### Finding the strain along [010] under uniaxial stress at which Cu3Au4PdSn4 (C2/m) reaches a chosen transverse strain

The question here is at which strain along [010] under uniaxial stress the transverse strain of Cu3Au4PdSn4 (C2/m) reaches 0.67 %, within 0.07 %. Calculations with PBE in VASP 6.6.1 answer it. Since the calculations can only be done at -1.6, -0.8, +0.8 and +1.6 %, the question really comes down to which of these settings gets closest.

A first run at −0.8 % gives 0.33 %. The current result is too low, and a crystal that is stretched in one direction usually shrinks across it. Putting those two together, the next setting to try was −1.6 %. It gave 0.70 %. This is close enough to the target of 0.67 %, and the search ends after two runs. To hit 0.67 % exactly, interpolation between the runs suggests a setting near −1.535 %.